Our target is a transverse speed of sound of 2.419 km/s, within 0.030 km/s, among 11 crystals that contain cobalt. The transverse speed of sound is calculated one crystal at a time with EAM in LAMMPS 22 Jul 2025.

From earlier calculations we already know the mean nearest-neighbour distance of each candidate:

```
candidate           mean nearest-neighbour distance (Å)
Fe3Co2Ni (P-3m1)                                   2.45
Fe6CoPt (P4/mmm)                                   2.45
Fe2CoNi2Pt3 (Cmmm)                                 2.55
CoNiPdPt (Pm)                                      2.60
Fe4Co3Pd (Cmmm)                                    2.47
Al2Co3Ni2Cu3 (Pm)                                  2.51
Co5Ni2Pt3 (P4/mmm)                                 2.54
CoNi6Pt (P4/mmm)                                   2.49
CoCu3 (Cu3Au type)                                 2.54
CoNi2Cu2 (R-3m)                                    2.50
Co3Ni3Pd2 (Pm)                                     2.52
```

Among crystals that contain cobalt, a larger mean nearest-neighbour distance mostly goes with a lower transverse speed of sound, according to earlier results. That helps us pick the next candidate. First up is Fe3Co2Ni, with a transverse speed of sound of 2.667 km/s. Since the result is above the target, we pick CoNi6Pt, with a larger mean nearest-neighbour distance of 2.49 Å. Result: 2.577 km/s. Going by a straight line through the last two points, a mean nearest-neighbour distance of about 2.56 Å should hit the target. The nearest candidate left is Fe2CoNi2Pt3 (2.55 Å), giving 1.828 km/s. The last two results, joined by a straight line, suggest a mean nearest-neighbour distance of about 2.50 Å. Nearest among the rest is CoNi2Cu2 with 2.50 Å, and it comes out at 2.786 km/s. By a linear estimate, the target should sit at a mean nearest-neighbour distance near 2.52 Å. So we try Co3Ni3Pd2, whose mean nearest-neighbour distance of 2.52 Å is closest, and obtain 2.409 km/s. That matches 2.419 km/s within the tolerance, so this crystal is our answer.